The search ran over 11 crystals that contain mercury, looking for a band gap of 0.66 eV within 0.04 eV. Candidates were calculated one after another with r2SCAN in GPAW. The geometries came from an earlier relaxation with PBE. The mean atomic mass of every candidate was already known and was listed as follows.

| candidate | structure | mean atomic mass (u) |
|---|---|---|
| Cs2CdHgCl6 | Fm-3m | 79 |
| Hg3Cl2O2 | P2_1/c | 101 |
| Hg3TeSeS | P3m1 | 140 |
| Cd2HgTe2Se | I-4m2 | 127 |
| CuHg2Sn | Heusler | 146 |
| LaMgHg2 | Heusler | 141 |
| ZnGa4HgS8 | C2 | 57 |
| HgSe | wurtzite | 140 |
| HgZnTe2 | P-4m2 | 130 |
| ZnHgSeS | P3m1 | 94 |
| ZnHgS2 | P3m1 | 83 |

Earlier results for crystals that contain mercury showed that those with a higher mean atomic mass mostly had a smaller band gap. We used that to guide the choice. Our first calculation was for Cd2HgTe2Se and gave a band gap of 0.34 eV. With the result below the target, we chose Hg3Cl2O2, which had a lower mean atomic mass at 101 u, and got 0.67 eV. That result met the target, and we were done after two runs.